Screening crystals that contain aluminium by band gap

Of 9 crystals that contain aluminium, I want the one whose band gap is 3.23 eV, within 0.10 eV. Calculations with WC in SIESTA 5.4.2 are done for one candidate at a time. The following table shows the mean nearest-neighbour distance of the candidates, as obtained in earlier calculations.

```
candidate	structure	mean nearest-neighbour distance (Å)
TaAl	WC type	2.8524
TaAlO4	Pbcn	1.8941
Al2Pt	antifluorite	2.5738
LuAlO3	C2/m	1.9524
AlGaIn2O6	Cm	1.9312
InAlSb2	Cm	2.8965
ScAl3N4	Pm-3m	2.1000
AlAgS2	R-3m	2.3668
AlInO3	P6_3/mmc	1.9489
```

Among crystals that contain aluminium, the mean nearest-neighbour distance and the band gap have mostly moved in opposite directions in earlier results: where the mean nearest-neighbour distance is larger, the band gap is usually smaller. The search uses this as a guide.

1. InAlSb2 is calculated first and gives 0.00 eV.
2. The value falls short, so I move to AlInO3, where the mean nearest-neighbour distance is smaller (1.9489 Å). It gives 2.12 eV.
3. Since the value is too low, a smaller mean nearest-neighbour distance is needed. TaAlO4 has 1.8941 Å and gives 3.22 eV.

So this is the crystal that fits the target of 3.23 eV. The search ends after three runs.